I wanted to find which of 15 crystals that contain zirconium has a Young's modulus of 193.7 GPa, within 9.0 GPa, calculating the Young's modulus for one candidate at a time with PET-OMat-S in UPET 0.3.1.

I start from the formation energy of the candidates, which earlier calculations have already determined. The values are listed below.

```
candidate           formation energy (eV/atom)
ZrVWC2 (R3m)                           -0.4095
Zr3MoN4 (Cmmm)                         -1.4135
Zr2HfTiN4 (P2/m)                       -1.7773
ZrCo6Si6 (P6/mmm)                      -0.5984
ScZrPt4 (F-43m)                        -0.8978
ZrHfS (Imm2)                           -1.0533
Zr8N5 (P-4m2)                          -1.4440
Zr2NbCN2 (I4mm)                        -1.2751
ScZrGaAu (F-43m)                       -0.5584
Zr2RuC (P6_3/mmc)                      -0.4926
ZrTi2NbN4 (P4/mmm)                     -1.5364
YZr2Al3Ni3 (Imm2)                      -0.6226
Zr3VN4 (Cmmm)                          -1.5613
ZrTi4N5 (R-3m)                         -1.7579
ZrHfVN3 (P3m1)                         -1.5238
```

Earlier results for crystals that contain zirconium link the two properties: a higher formation energy mostly means a lower Young's modulus. I pick the candidate accordingly. I began with ScZrGaAu, whose Young's modulus I calculated as 51.6 GPa. The result is below the target. Next came Zr2NbCN2, with a lower formation energy of -1.2751 eV/atom, which gave 363.1 GPa. A straight line through the last two results puts the target at a formation energy of about -0.8853 eV/atom. Of the remaining candidates, ScZrPt4 comes nearest (-0.8978 eV/atom), and it gave 233.3 GPa. The two latest results, joined by a straight line, point to a formation energy of roughly -0.7827 eV/atom. I chose YZr2Al3Ni3, whose formation energy of -0.6226 eV/atom is closest, and got 126.4 GPa. After four runs, I am ending the search without a match. Based on the results so far and the rule guiding the search, the crystal I am looking for should have a formation energy between -0.8978 eV/atom and -0.6226 eV/atom, but none of the untried candidates falls in that range. The closest result was that of ScZrPt4, with 233.3 GPa.